There are 11 films that contain oxygen to choose from. We look for one with a band gap of 2.8 eV, within 0.1 eV, calculating one candidate at a time with PBEsol in GPAW.

Earlier calculations give the mean nearest-neighbour distance of every candidate. These values are collected in the following table.

| candidate | crystal structure | film | mean nearest-neighbour distance (Å) |
|---|---|---|---|
| CdO(001) | rock salt | 14.1 Å | 2.3379 |
| HfSO(001) | P2_13 | 5.7 Å | 2.1041 |
| Ge3Sn3Se2O10(100) | – | 10 Å, Se at the surface | 2.0174 |
| TiGeO4(001) | P2_1/c | 4.9 Å | 1.8130 |
| Bi2SeO2(100) | I4/mmm | 3.9 Å | 2.2648 |
| Sc2Si2O7(110) | C2/m | 15.2 Å | 1.7179 |
| TaBiO4(110) | I4_1/amd | 7.9 Å | 1.9327 |
| KLaTiO4(100) | P4/nmm | 9.5 Å | 2.0996 |
| WMoO4(010) | Cmmm | 10.5 Å | 1.9386 |
| BiAsO4(001) | I4_1/a | 8.7 Å | 1.8346 |
| Sr2TiO4(001) | I4/mmm | 12.5 Å | 2.1218 |

Among films that contain oxygen, a larger mean nearest-neighbour distance has in earlier results mostly gone together with a smaller band gap. The search draws on this tendency.

A first calculation for CdO(001) gives a band gap of 0.0 eV. The next candidate, TaBiO4(110), has a smaller mean nearest-neighbour distance of 1.9327 Å, since the last result was too low. It gives 3.0 eV. A linear estimate gives a mean nearest-neighbour distance of about 1.9597 Å for the target. Of the candidates left, WMoO4(010) lies closest, at 1.9386 Å. It gives 0.0 eV. The rule that guided the search, together with the results obtained, points to a mean nearest-neighbour distance between 1.9327 Å and 1.9386 Å. No candidate that remains untried has a mean nearest-neighbour distance in this range. The search therefore ends here without a result. Of the crystals computed, TaBiO4(110) came closest, with 3.0 eV.